**A search of crystals of space group Im-3m for a chosen density**

The question is which of 11 crystals of space group Im-3m has a density of 7.1 g/cm³, within 0.2 g/cm³. The density is calculated with PBE in VASP 6.6.1, one candidate at a time.

Already known for all of them, the mean atomic mass is shown in the following table.

```
candidate,mean atomic mass (u)
MnAl3Ni4,46
Ta5W3,182
K3W4O12,55
Mn3Ni5,57
Al4RhRu3,64
Hf4Co7Ge6,92
Li4MgHg3,82
HfGa4,91
Ba4HfSn3O12,64
AgS3,51
Li3AgF4,26
```

For crystals of space group Im-3m, earlier calculations indicate that where the mean atomic mass is higher, the density is mostly higher as well. This trend steers the search.

First to be calculated is Ta5W3, which comes out at 17.4 g/cm³.

As the result is too high, the search moves to a lower mean atomic mass and takes Ba4HfSn3O12 (64 u), which comes out at 7.2 g/cm³.

The value is close enough to the target of 7.1 g/cm³, so the search ends with this crystal.